To find which of 10 crystals of space group I4/mmm has a Fermi velocity of 6.29 ×10⁵ m/s, within 0.30 ×10⁵ m/s, we run PBEsol calculations in GPAW 26.7.0 on one candidate at a time. From earlier calculations we already know the mean nearest-neighbour distance for each candidate:

| candidate | mean nearest-neighbour distance (Å) |
|---|---|
| CaCd2 | 3.069 |
| VW2 | 2.664 |
| LiCu3 | 2.534 |
| Ti3Al | 2.780 |
| CuF | 2.150 |
| LiAu3 | 2.803 |
| LaSi2 | 2.475 |
| Au3Sn | 2.963 |
| LiAg3 | 2.821 |
| ReGe2 | 2.677 |

In earlier results for crystals of space group I4/mmm, the Fermi velocity mostly rises with the mean nearest-neighbour distance, so a larger mean nearest-neighbour distance points to a higher Fermi velocity. This guides our choice.

First comes VW2: 7.05 ×10⁵ m/s.

Too high. We pick a crystal with a smaller mean nearest-neighbour distance, LiCu3 (2.534 Å), and get 8.90 ×10⁵ m/s.

The result for LiCu3 moved away from the target, against the rule of thumb, so mean nearest-neighbour distance is not all that counts. We continue the search. To come down, we choose LaSi2, whose mean nearest-neighbour distance is smaller, at 2.475 Å. Its result is 6.45 ×10⁵ m/s.

This is the crystal we were looking for.